## Searching among crystals of space group P3m1 for a prescribed density

We search 11 crystals of space group P3m1 for one with a density of 6.379 g/cm³ to within 0.300 g/cm³, computing each candidate in turn with vdW-DF-C09 in SIESTA. Each candidate's mean atomic mass, known in advance, is given in the table.

| candidate | mean atomic mass (u) |
|---|---|
| CoCuAuSn | 109.54 |
| Al3NiRhIr | 72.46 |
| CoCuSnBi | 112.54 |
| InBN2 | 38.41 |
| BaCd2TeC | 100.35 |
| MgCdS2 | 50.21 |
| Al3NiPtRh | 72.94 |
| GaIn7WSe7 | 100.63 |
| Ga4Te2SeS | 80.64 |
| Ag9Sn5 | 111.74 |
| Al6AsP5 | 32.64 |

Among crystals of space group P3m1, previous calculations indicate that those with a higher mean atomic mass tend to have a higher density. The search uses this trend. For Ag9Sn5, the first candidate, the density comes out as 9.040 g/cm³. Too high: the next candidate needs a lower mean atomic mass. Ga4Te2SeS, at 80.64 u, yields 4.990 g/cm³. Linear estimation gives a mean atomic mass of about 91.31 u for the target. Among the candidates left, BaCd2TeC lies nearest at 100.35 u, and its result is 6.612 g/cm³. No further candidates need to be examined, since this crystal meets the tolerance.